# Crystals of space group Pm: picking a crystal by its lattice parameter b

The task is to find, among 9 crystals of space group Pm, one with a lattice parameter b of 4.19 Å, to within 0.02 Å. Each candidate needs its own MS2 calculation in VASP. The table gives the mean atomic mass, already known, for every candidate.

```
candidate	mean atomic mass (u)
Ta4CoNi3Si4	89.3
Ge5Sn3	89.9
K2Y2S3O	46.0
Al3GaSb2As2	68.0
Al3GaAs2P2	45.3
Rb2Y2S3O	57.6
Si3Sn3N8	39.5
MgCdHg2SeS3	89.1
Cs2Y2S3O	69.5
```

Among crystals of space group Pm, those with a higher mean atomic mass mostly have a larger lattice parameter b in earlier results, and this guides our choice. The search begins with Al3GaAs2P2. The calculation yields a lattice parameter b of 3.94 Å. Too low, so you choose Rb2Y2S3O, whose mean atomic mass is higher at 57.6 u. The calculation gives 3.90 Å. Rb2Y2S3O goes against the rule of thumb and takes the value further from the target. Clearly the mean atomic mass alone does not decide, and you carry on. Since the value falls short of the target, Cs2Y2S3O comes next, with a higher mean atomic mass of 69.5 u. It gives 3.93 Å. That is too low, so the next candidate has a higher mean atomic mass: MgCdHg2SeS3, with 89.1 u. It gives 4.19 Å. MgCdHg2SeS3 meets the target with 4.19 Å, after four runs.